**Searching crystals of space group Cm that contain phosphorus for a chosen band gap**

The task is to find which of 16 crystals of space group Cm that contain phosphorus comes to a band gap of 0.373 eV, allowing 0.070 eV. The candidates are calculated with r2SCAN in VASP, one at a time.

The mean atomic mass of each candidate is already known and is listed in the table below.

| candidate | mean atomic mass (u) |
|---|---|
| Al6As3P2N | 38.6 |
| WMoBiP3 | 96.9 |
| Cd2GeSnAsP3 | 73.0 |
| Al4Ga2AsP5 | 39.8 |
| Ga4In2AsP5 | 61.5 |
| AlGa3InAs3P2 | 63.8 |
| Al5InP6 | 36.3 |
| B6PN5 | 13.8 |
| Ga6PN5 | 43.3 |
| Nb2W2As3P5 | 77.8 |
| AlGa3PN3 | 38.6 |
| AlGa2In2As4P | 72.7 |
| Ga4InP5 | 54.9 |
| Ga6Sb4AsP | 84.3 |
| TaNb2P3 | 76.6 |
| AlGa5P6 | 46.8 |

For crystals of space group Cm that contain phosphorus, previous calculations suggest that a higher mean atomic mass usually goes together with a smaller value of the band gap. The search made use of this trend.

The first calculation is for AlGa2In2As4P and gives 0.855 eV. The result lies above the target, so Ga6Sb4AsP is tried next, as its mean atomic mass is higher (84.3 u). It gives 0.418 eV. This matches the target of 0.373 eV within the tolerance, so the search among the crystals ends here.